The task: find the strain along the line at right angles to a shortest lattice vector under uniaxial stress that gives PbBi2Se4 (single layer) a band gap of 0.88 eV, within 0.01 eV. We use PBE in Quantum ESPRESSO 7.5. The crystal structures come from an earlier relaxation with r2SCAN. The available runs use 0, +1, +2 and +3 %, and nothing lies in between.

The search begins at 0 %, which gives 0.93 eV. The search starts at the end of the available range, but the value there is too high. As a result, every remaining candidate lies on one side, and +1 % comes next. It yields 0.88 eV. This lies within the tolerance, so the search stops after two runs.